The target is a Debye temperature of 136 K, with a tolerance of 10 K, and the candidates are 11 crystals of three elements. Their Debye temperature is calculated one by one with PBEsol in VASP 6.6.1. The table below lists the candidates together with their mean atomic mass, which is already known.

| candidate | mean atomic mass (u) |
|---|---|
| MgAuSb (half-Heusler) | 114.3 |
| ScInNi2 (Heusler) | 69.3 |
| GePb2C (P-4m2) | 124.8 |
| CdGeO3 (R-3) | 46.6 |
| YInN2 (I4_1/amd) | 57.9 |
| Al5As2P3 (Imm2) | 37.8 |
| TiNbSi2 (Immm) | 49.2 |
| CaMgO2 (P4/mmm) | 24.1 |
| Y3MgTl2 (P-3m1) | 116.6 |
| NiCu2Pt (I4/mmm) | 95.2 |
| La4PS3 (Pm-3m) | 85.3 |

For crystals of three elements, it is known from earlier results that the mean atomic mass and the Debye temperature mostly move in opposite directions: those with a higher mean atomic mass tend to have a lower Debye temperature. This served as a guide in choosing. For La4PS3, the first candidate, the Debye temperature is 327 K. This is too high, so a crystal with a higher mean atomic mass is tried next: GePb2C, whose mean atomic mass is 124.8 u. It gives 141 K. With this result the search is complete: this crystal is the one that was looked for, and it took two runs to find it.